# Adjusting the biaxial strain in the (0001) plane to obtain a chosen volume per atom for SrCa2As2 (P-3m1)

This study searches for the biaxial strain in the (0001) plane that brings the volume per atom of SrCa2As2 (P-3m1) to 31.02 Å³, to within 0.06 Å³, using mBEEF calculations in VASP 6.6.1. Runs can be performed at -2.4, -1.2, 0, +1.2 and +2.4 %, and at no settings in between.

Starting from 0 %, the first result is 31.15 Å³.

At this point the result is too high. It is known that stretching a crystal usually gives it more volume. This points the search toward −1.2 %, where the value is 30.85 Å³.

Both neighbouring settings, −1.2 % and 0 %, miss the tolerance, although the target of 31.02 Å³ lies between their results. The search therefore reports 0 % as the closest, with 31.15 Å³. Interpolating linearly between the two results gives an estimate of about −0.5 %.